Searching sheets that contain bismuth for the desired energy above the bulk

This section follows a search through 12 sheets that contain bismuth for an energy above the bulk of 0.398 J/m², with a tolerance of 0.005 J/m², where each candidate was calculated in turn with MACE-MPA-0+D3(BJ) in MACE. The following table gathers the layer spacing of the candidates, taken from earlier calculations.

| candidate | form | layer spacing (Å) |
|---|---|---|
| BiSbTe3 | 2 layers | 10.11 |
| Bi3SbTe6 | 2 layers | 10.18 |
| Bi2Te2Se | 3 layers | 10.09 |
| Bi2Sb2Te3S3 | 2 layers | 9.85 |
| BiSbS3 | 2 layers | 9.00 |
| BiSb3Te4Se2 | 2 layers | 9.89 |
| Bi3SbTe5Se | 2 layers | 10.11 |
| InBiSe3 | 2 layers | 9.41 |
| BiSbTeSe2 | 2 layers | 9.64 |
| Bi2S2O | 2 layers | 13.70 |
| BiSb3Te3Se3 | 2 layers | 9.79 |
| Bi4Sb2Te9 | 2 layers | 10.15 |

For sheets that contain bismuth, previous results indicate that the energy above the bulk is mostly higher when the layer spacing is larger, and the search made use of this.

1. For BiSb3Te3Se3, the first candidate, the calculated energy above the bulk is 0.453 J/m².
2. The value is too high, which points to a crystal with a smaller layer spacing, and InBiSe3, whose layer spacing is 9.41 Å, yields 0.379 J/m².
3. The two most recent results, joined by a straight line, point to a layer spacing near 9.51 Å, and BiSbTeSe2, with 9.64 Å the closest of those left, gives 0.395 J/m².

That matches 0.398 J/m² within the tolerance, so this crystal is the one being looked for.